**Searching crystals of space group P4/mmm for a given density of states near the Fermi level**

Question: which of 12 crystals of space group P4/mmm has a density of states near the Fermi level of 0.63 states/eV per atom, within 0.03 states/eV per atom? The density of states near the Fermi level is calculated with LDA in SIESTA, one candidate at a time.

Earlier calculations give the mean nearest-neighbour distance of each candidate:

| candidate | mean nearest-neighbour distance (Å) |
|---|---|
| RuW | 2.715 |
| Mn6InSnC2 | 2.070 |
| Nb2SnPbO6 | 2.170 |
| Ti3In | 2.774 |
| TiAl5CoW | 2.610 |
| RhW | 2.713 |
| VMnZn6 | 2.588 |
| NbIr | 2.766 |
| Zr2CN | 2.294 |
| AlCuIr2 | 2.550 |
| Al4Ni2AgIr | 2.541 |
| Zr2PC | 2.472 |

The choice rests on earlier results for crystals of space group P4/mmm. In these, the mean nearest-neighbour distance and the density of states near the Fermi level mostly rise together.

For Al4Ni2AgIr, the first candidate, the calculation gives 0.42 states/eV per atom. The last result is too low. So a crystal with a larger mean nearest-neighbour distance is next: RhW, with 2.713 Å. It gives 0.46 states/eV per atom. Too low. Next comes a crystal with a larger mean nearest-neighbour distance, Ti3In (2.774 Å). Result: 1.64 states/eV per atom. From the last two results, a straight line gives a mean nearest-neighbour distance of about 2.722 Å. The candidate RuW, at 2.715 Å, is nearest. It gives 0.95 states/eV per atom. Summary of the search. Expected range of the mean nearest-neighbour distance: 2.713 Å to 2.715 Å. Untried candidates in that range: none. Closest result: RhW, with 0.46 states/eV per atom. The search ends without finding the wanted crystal.